**Screening of crystals of 5 elements for a target formation energy**

One of 12 crystals of 5 elements is to be identified whose formation energy comes to -3.1914 eV/atom, within 0.0900 eV/atom. The candidates are calculated in turn with TPSS in VASP 6.6.1.

Values of the volume per atom are available for every candidate from prior calculations. They are given in the table.

| candidate | structure | volume per atom (Å³) |
|---|---|---|
| CsRbAgAuCl6 | F-43m | 27.60 |
| CsRbAgSbCl6 | F-43m | 31.29 |
| BaSrTiSnO6 | Pmm2 | 13.29 |
| YScTaNbO8 | P2 | 12.39 |
| CsRbAgBiCl6 | F-43m | 32.27 |
| KNbCdWO6 | F-43m | 12.79 |
| AlGaIn4As3P3 | Cm | 25.69 |
| KCaNbWO6 | F-43m | 12.82 |
| BaSrHfTiO6 | Pmm2 | 13.47 |
| BaSrZrTiO6 | Pmm2 | 13.68 |
| Y4Hf2TiSnO14 | C2/m | 12.74 |
| Y4HfTi2SnO14 | C2/m | 12.43 |

Within crystals of 5 elements, those with a larger volume per atom have in earlier results mostly shown a higher formation energy. The next candidate is chosen with this in mind.

The first calculation, for CsRbAgBiCl6, yields a formation energy of -1.3502 eV/atom. This is too high, so a crystal with a smaller volume per atom is taken next: BaSrZrTiO6, with a volume per atom of 13.68 Å³. It gives -3.2700 eV/atom. With this result the search among the crystals is complete, after two runs.